At which biaxial strain in the (001) plane does the density of Si2Ge4SnPb (I-4) reach 5.40 g/cm³, within 0.01 g/cm³? Calculations with PET-OMat-S in UPET answer this. The data set covers -2, -1, 0, +1 and +2 % and no other settings.

At 0 %, the first run gives 5.34 g/cm³. So far the result is too low. We know that stretching a crystal usually lowers its density. This points to -1 %, which gives 5.40 g/cm³. The target is met within the tolerance. The search ends after two runs.